For PbTe (NiAs type), the question was which strain along [0001] under uniaxial stress would bring the mean nearest-neighbour distance to 3.2313 Å, within 0.0006 Å. Runs with WC in GPAW 26.7.0 were made to settle it. Only -2, -1, 0, +1 and +2 % were open to calculation, so the answer had to be chosen from among these values.

The search started with a run at 0 %, which gave 3.2368 Å. The result so far was too high. Since stretching a crystal usually moves its atoms apart, the next run used -1 %, which gave 3.2342 Å. Drawing a straight line through the last two results, we estimated the target at about -2.1 %. We ran at -2 %, the nearest available setting, and obtained 3.2317 Å. This was within the tolerance of the target, and the search ended after three runs.